# Screening crystals of four elements for a target formation energy

Task: among 14 crystals of four elements, find one with a formation energy of -0.615 eV/atom, within 0.090 eV/atom. Method: PBEsol. Program: GPAW. One candidate per run.

For each candidate, earlier calculations provide the mean nearest-neighbour distance. These values are listed below.

| candidate | structure | mean nearest-neighbour distance (Å) |
|---|---|---|
| NbCrS2O10 | P4 | 1.58 |
| Al8CoCu2Ru | I4/mmm | 2.47 |
| Na2BiPO6 | R-3 | 1.88 |
| MnAlAgPt | F-43m | 2.68 |
| Ba2TiSnO6 | P4mm | 2.14 |
| K2ZnPbAs2 | P-6m2 | 2.96 |
| In3AuSb2Te2 | P-4m2 | 2.77 |
| TaW3Si3Ge | Pmm2 | 2.61 |
| TaCoRhRu | Pmmm | 2.66 |
| Cs4SnPb3F12 | Im-3m | 2.57 |
| Pd2PtIrGe4 | Pm | 2.46 |
| K10Au2As3P | P3m1 | 2.96 |
| Al2GaInNi4 | Pmmm | 2.49 |
| ZrHfWC3 | P3m1 | 2.24 |

Earlier data on crystals of four elements: mean nearest-neighbour distance and formation energy mostly rise together. So a larger mean nearest-neighbour distance points to a higher formation energy. This guides the selection.

The first candidate, Ba2TiSnO6, gives -2.748 eV/atom.

This is too low. The next choice is K2ZnPbAs2, whose mean nearest-neighbour distance is larger, at 2.96 Å. It gives -0.168 eV/atom.

A straight line through the last two results puts the target at a mean nearest-neighbour distance of about 2.82 Å. Of the candidates left, In3AuSb2Te2 comes nearest with 2.77 Å, and it gives -0.129 eV/atom.

In3AuSb2Te2 moved the value away from the target, against the rule of thumb. The mean nearest-neighbour distance alone does not decide the result. The search continues. Since the result is above the target, I picked TaW3Si3Ge, with a smaller mean nearest-neighbour distance of 2.61 Å. Its result is 0.020 eV/atom.

The result of TaW3Si3Ge contradicts the rule of thumb. It lies further from the target. The mean nearest-neighbour distance is not the only factor. The search goes on. With the result too high, ZrHfWC3 is chosen for its smaller mean nearest-neighbour distance of 2.24 Å. It returns -0.662 eV/atom.

It meets the target of -0.615 eV/atom within the tolerance. The search stops after five runs.